# Tuning the band gap of InAs (wurtzite) by share of In replaced by Al

Using SIESTA 5.4.2 with LDA, we change the share of In replaced by Al for InAs (wurtzite) until its band gap lies within 0.1 eV of 1.8 eV. Before the property calculations, each structure was relaxed with PBEsol. Runs can be done only at 0, 33.3, 66.7, 83.3 and 100 %.

At 66.7 %, the first result is 1.1 eV. The value is too low, and with only one run the direction is open, so a second run is made at 100 %. Result: 1.8 eV. The result is close enough to 1.8 eV, and the search ends here.